At which biaxial strain in the (001) plane does the mean nearest-neighbour distance of HfN (rock salt) come to 2.2328 Å, to within 0.0020 Å? Calculations with PBEsol in VASP are used to find out. Runs are limited to -1.5, -1, -0.5 and 0 %.

The first run, at -1.5 %, gives 2.2114 Å. So far the value is too low. It is known that stretching a crystal usually moves its atoms apart. The next setting is therefore -0.5 %, which gives 2.2339 Å. This meets the target: at -0.5 % the value is 2.2339 Å, after two runs in total. By interpolation between the calculated points, exactly 2.2328 Å corresponds to roughly -0.549 %.